Calculations with MACE-MPA-0, performed in MACE, are used to determine the pressure at which TiSi2 (Fddd) attains a mean nearest-neighbour distance of 2.5290 Å, within 0.0020 Å. No settings other than 0, 2, 4 and 6 GPa are accessible to calculation.

At 0 GPa, the first run yields 2.5433 Å.
At this stage the result was too high. It is known that pressure usually brings the atoms closer together. Accordingly, the search moved to 4 GPa, where the calculated value was 2.5241 Å.
The results at 0 GPa and 4 GPa bracket the target. The intermediate setting 2 GPa gives 2.5333 Å.
No setting was found. The results for 2 GPa and 4 GPa enclose the target of 2.5290 Å without either lying within the tolerance. A straight line between them meets the target at about 2.9 GPa. Of the two, 2 GPa gives the nearer value, 2.5333 Å.

All calculations described above are summarized below in chronological order.

```
pressure (GPa)  mean nearest-neighbour distance (Å)
0                                            2.5433
4                                            2.5241
2                                            2.5333
```